Which of 13 crystals that contain tin has a maximum zone-centre phonon frequency without LO shift of 759.4 cm⁻¹, within 20.0 cm⁻¹? The maximum zone-centre phonon frequency without LO shift was calculated for one candidate at a time with PBE in VASP. The following table lists the bulk modulus of each candidate, taken from earlier calculations.

| candidate | bulk modulus (GPa) |
|---|---|
| LiAg2Sn (Heusler) | 60.5 |
| PbSnS2 (R-3m) | 52.8 |
| SnPb2SeS2 (Cm) | 39.3 |
| Si6SnPb (R3m) | 65.0 |
| Mg4SiSnO8 (F-43m) | 149.8 |
| SnSiO4 (Cmmm) | 221.6 |
| Sr3SnO (Pm-3m) | 44.2 |
| Mg2SnSe3 (P-3m1) | 56.5 |
| Li2SnN2 (P-3m1) | 114.1 |
| Cs2SnI6 (Fm-3m) | 7.0 |
| GeSn4C3 (P-43m) | 90.0 |
| Si3Ge2SnN8 (Pm) | 153.7 |
| MgSnO3 (cubic perovskite) | 153.9 |

Earlier results for crystals that contain tin show that those with a higher bulk modulus mostly have a higher maximum zone-centre phonon frequency without LO shift. This tendency guides the choice of the next candidate. The value obtained for PbSnS2, the starting candidate, is 221.4 cm⁻¹. The next candidate is Si3Ge2SnN8, selected for its higher bulk modulus of 153.7 GPa, since the previous value was too low. Its result is 993.6 cm⁻¹. Linear estimate from the last two points: target at a bulk modulus of about 123.1 GPa. Closest remaining candidate: Li2SnN2, at 114.1 GPa. Result: 557.4 cm⁻¹. Linear estimate from the last two results: a bulk modulus of about 132.4 GPa. The closest remaining candidate is Mg4SiSnO8, at 149.8 GPa. It gives 757.3 cm⁻¹. This is the crystal that was looked for, and the search concludes after four runs.